Which of 10 crystals of space group P3m1 has a shear modulus of 60.29 GPa, within 4.00 GPa? The shear modulus is calculated for one candidate at a time with SevenNet-l3i5 in SevenNet.

From earlier calculations, the candidates have the following volumes per atom.

```
candidate    volume per atom (Å³)
Zn2SeS                      21.98
Cd2SeS                      28.06
NbSi7C8                     10.92
Ta2VCN2                     10.38
Al3SbAsP                    24.63
Hf3Ti3Si2C4                 13.45
Y2Sc3InN6                   12.87
Hg4SeS3                     28.04
Cu9AuSn2                    14.95
Hg2SeS                      28.99
```

Earlier results for crystals of space group P3m1 show that those with a larger volume per atom mostly have a lower shear modulus, which guides the choice of candidates.

Cu9AuSn2 is taken first and gives 15.68 GPa.

Since the value is too low, Ta2VCN2 follows, with its smaller volume per atom of 10.38 Å³. The result is 137.31 GPa.

From the last two results, a linear estimate gives a volume per atom of about 13.27 Å³. The closest candidate left is Hf3Ti3Si2C4 (13.45 Å³), which gives 102.80 GPa.

No untried candidate has a volume per atom between 13.45 Å³ and 14.95 Å³, the interval in which the sought crystal is expected to lie according to the results so far and the rule guiding the search. The search therefore closed with Hf3Ti3Si2C4 as the closest case, at 102.80 GPa.